For ZrSiO4 (I4_1/amd), the biaxial strain in the (110) plane was sought at which the static permittivity equalled 14.29 to within 0.10. The runs used PBEsol in the unnamed code. The workflow allowed runs at 0, +1.5, +3 and +4.5 % and at no other settings.

The first run, at +1.5 %, gave 13.44. Being too low, the first result alone did not indicate which way to move. A second run at +4.5 % gave 15.50.

The last two runs, joined by a straight line, pointed to about +2.7 %. At +3 %, the closest available setting, the result was 14.34. With the result within the tolerance around the target of 14.29, the search was complete after three runs.